At which biaxial strain in the (001) plane does the density of ScPO4 (I4_1/amd) reach 3.788 g/cm³? We allow a tolerance of 0.005 g/cm³ and find the answer with LDA calculations in SIESTA. It helps to know from the start that runs are possible only at -1, -0.5, 0, +0.5 and +1 % and at no setting in between.

As a starting point we choose 0 %, and the calculation gives 3.842 g/cm³.

The value so far is too high. We know that stretching a crystal usually lowers its density, so the next setting should lie on the side this points to. We try +0.5 %, which gives 3.816 g/cm³.

A straight line through the last two runs reaches the target at about +1.04 %. The nearest setting available is +1 %, and it gives 3.789 g/cm³.

That result lies within the tolerance, and we can stop here. The search took three runs.